The question is at which biaxial strain in the (001) plane the in-plane stress of SiGe9 (I-4m2) equals 3.49 GPa, to within 0.40 GPa. It is answered by Tersoff calculations carried out in LAMMPS 22 Jul 2025. Runs are available only at the following settings: -2.4, -1.2, +1.2 and +2.4 %.

First run: setting +1.2 %, result 1.78 GPa. Because more stretching needs more tensile stress, and the value obtained so far is too low, the search moves to +2.4 %. This run gives 3.41 GPa. The result agrees with the target of 3.49 GPa within the tolerance. The search is complete after two runs.